Target: an electron affinity of 3.00 eV, within 0.07 eV, among 11 films that contain selenium. Each candidate is calculated with PBE in Quantum ESPRESSO, one after the other.

Earlier calculations provide the band gap for the candidates as follows.

```
candidate          crystal structure    film  band gap (eV)
Cd2HgSeS2(11-20)                P3m1   4.3 Å           1.69
SrCo2SeC(100)                   I4mm   3.6 Å           0.40
Te5Se(100)                        P2   5.8 Å           0.59
Ca2TeSe(11-20)                  R-3m   6.5 Å           1.06
BaSeO4(100)                     Pnma   4.6 Å           3.98
ZnIn2Se4(101)                  I-42m  15.7 Å           0.88
PtSnSe(001)                    P2_13   6.4 Å           0.67
Ca2Zn2SeS3(11-20)               P3m1  10.4 Å           2.26
KAg3Se2(110)                    C2/m   8.5 Å           1.88
ZnBeSe2(110)                   I-42d   5.8 Å           2.16
CdPbSeS(11-20)                   R3m   4.1 Å           1.94
```

In films that contain selenium, the electron affinity is mostly smaller when the band gap is larger, as earlier results show. The search uses this trend to pick candidates.

For CdPbSeS(11-20), the first candidate, the result is 3.22 eV.

Too high. The next candidate, ZnBeSe2(110), has a larger band gap of 2.16 eV and gives 3.80 eV.

The rule of thumb fails for ZnBeSe2(110), whose result is further from the target. Other factors besides band gap play a part, and the search continues. To lower the result, the search moves to a larger band gap, choosing BaSeO4(100) (3.98 eV). Its result is 2.99 eV.

This crystal is the one that was looked for, and the search ends after three runs.